We have 9 crystals of space group Fmmm that contain silicon. We want one whose longitudinal speed of sound is 5.65 km/s, give or take 0.07 km/s. Candidates are calculated one by one with PBEsol in the unnamed code. The mean atomic mass of each candidate is known in advance. Here it is.

```
candidate  mean atomic mass (u)
HfMoSi                   100.84
TiMoSi                    57.30
W2MoSi6                   70.24
TaW2Si6                   79.68
HfTaSi                   129.17
NbW2Si6                   69.90
VW2Si6                    65.24
ZrMoSi                    71.75
TaMoSi                   101.66
```

We use a rule from earlier results for crystals of space group Fmmm that contain silicon. A higher mean atomic mass usually comes with a lower longitudinal speed of sound. This guides the choice.

1. TiMoSi comes first. Its longitudinal speed of sound is 7.41 km/s.
2. The result is above the target. We move to HfMoSi, with a higher mean atomic mass of 100.84 u. Its result is 5.68 km/s.

This is the crystal we were looking for.